# Adjustment of biaxial strain in the (001) plane to a target strain normal to the plane in AlCu (C2/m)

Calculations with PET-OMat-S, carried out in UPET, are used to find the biaxial strain in the (001) plane at which AlCu (C2/m) has a strain normal to the plane of −2.013 %, to within 0.200 %. At settings other than -2.4, -1.2, +1.2 and +2.4 %, no runs could be done.

The search begins at −2.4 %, where the result is 2.467 %.

The current result is too high, and a crystal that is stretched in a plane usually gets thinner across it. This fixes the side on which the next setting is chosen. At −1.2 % the calculation gives 1.159 %.

By a linear estimate based on the last two runs, the target lies at about +1.7 %. The next run is therefore at +1.2 %, with the result −1.073 %.

Drawing a straight line through the two most recent results gives an estimate of about +2.2 %. At the nearest available setting, +2.4 %, the value is −2.072 %.

The deviation from the target is now within the tolerance, and the search is concluded.

The following table records each run in the sequence in which it was made.

```json
[
  {"strain (%)": -2.4, "normal strain (%)": 2.467},
  {"strain (%)": -1.2, "normal strain (%)": 1.159},
  {"strain (%)": 1.2, "normal strain (%)": -1.073},
  {"strain (%)": 2.4, "normal strain (%)": -2.072}
]
```